Among 11 crystals that contain palladium, one with a density of 3.7 g/cm³ is sought. The tolerance is 0.2 g/cm³. Calculations run one by one with the unnamed plane-wave code and r2SCAN+rVV10. Already known for all candidates is the mean atomic mass. It appears in the table.

\begin{tabular}{lr}
\hline
candidate & mean atomic mass (u) \\
\hline
PdSiS3 (C2/m) & 46.14 \\
CuPdSiGe3 (R3m) & 69.32 \\
TaPdSi (P-62m) & 105.15 \\
Rb4Ni3Pd3S8 (C2) & 60.76 \\
Ni5Cu4Pd3Sn4 (Pmmm) & 83.86 \\
NiPdGe2 (Pmc2\_1) & 77.59 \\
AuPdSn8 (C222) & 125.31 \\
Li2Pd3TeO8 (R-3m) & 42.05 \\
Ni3PdSi4 (Pm) & 49.35 \\
HfPdTe4 (P2/m) & 132.55 \\
NiPdSn (I4/mmm) & 94.61 \\
\hline
\end{tabular}

This search draws on earlier results for crystals that contain palladium. In those, the density was mostly higher when the mean atomic mass was higher. The next candidate is chosen accordingly.

The first candidate is HfPdTe4. Its density comes out as 7.7 g/cm³. This is above the target. The next candidate should have a lower mean atomic mass. The choice is Ni5Cu4Pd3Sn4 (83.86 u), which gives 10.1 g/cm³. The result for Ni5Cu4Pd3Sn4 moved away from the target. This runs against the rule of thumb. So the mean atomic mass is not all that counts. The search goes on. We are above the target, so a crystal with a lower mean atomic mass comes next. For PdSiS3, with 46.14 u, the value is 3.7 g/cm³. With this result the search is complete after three runs. This crystal is the answer.